The aim is to identify, among 8 crystals of space group R-3, a crystal with a Debye temperature of 596 K within 10 K, calculating the Debye temperature of one candidate after another with PET-OMat-S in UPET 0.3.1.

The following table lists the candidates with the mean atomic mass of each, taken as known.

| candidate | mean atomic mass (u) |
|---|---|
| Li2TaPO6 | 32 |
| LiFePO4 | 23 |
| Li2TaAsO6 | 37 |
| CaCrB2O6 | 21 |
| Li2TaSbO6 | 41 |
| Zr3Hf3AlSn | 119 |
| La2AlRuO6 | 50 |
| CaLi3MnAs3 | 43 |

Within crystals of space group R-3, previous results suggest that a higher mean atomic mass usually comes with a lower Debye temperature, so the mean atomic mass serves as a guide.

The crystal LiFePO4 comes first, and its Debye temperature turns out to be 389 K. To bring the result up, a crystal with a lower mean atomic mass is needed, and CaCrB2O6, with a mean atomic mass of 21 u, gives 597 K. This meets the target of 596 K within the tolerance, so this crystal is the match, after two runs.